In this section I try to find which of 10 crystals with the Heusler structure has a maximum zone-centre phonon frequency without LO shift of 235 cm⁻¹ to within 7 cm⁻¹, calculating the maximum zone-centre phonon frequency without LO shift of one candidate after another with r2SCAN in VASP.

The table below gives the volume per atom for each candidate, taken from earlier calculations.

| candidate | volume per atom (Å³) |
|---|---|
| MgIr2Ge | 14.113 |
| ScGaPt2 | 16.151 |
| MnNi2Sb | 13.709 |
| LuInCu2 | 17.177 |
| Ru2SiGe | 13.061 |
| Mg2CdAg | 19.197 |
| AlFeCo2 | 11.307 |
| CuAg2Sn | 17.480 |
| MnInNi2 | 13.727 |
| MnPt2Sb | 17.029 |

Previous results for crystals with the Heusler structure reveal a tendency for a larger volume per atom to accompany a lower maximum zone-centre phonon frequency without LO shift, and the candidates were chosen with this in mind.

I started with MgIr2Ge, and its maximum zone-centre phonon frequency without LO shift comes out as 346 cm⁻¹.

The result is too high, which points to a larger volume per atom. The next candidate is therefore CuAg2Sn, with a volume per atom of 17.480 Å³, and it gives 141 cm⁻¹.

The last two results give a straight line that reaches the target at a volume per atom of roughly 15.936 Å³, and ScGaPt2, whose volume per atom of 16.151 Å³ is nearest among those left, gives 246 cm⁻¹.

According to a straight line through the last two results, a volume per atom of about 16.290 Å³ should meet the target. The closest of the remaining crystals is MnPt2Sb, with 17.029 Å³, which gives 172 cm⁻¹.

After four runs, the search ends without a match. Judging from the results so far and the rule that guided the search, the crystal we are looking for should have a volume per atom between 16.151 Å³ and 17.029 Å³, yet none of the candidates still untried falls in that range. The closest result came from ScGaPt2, with 246 cm⁻¹.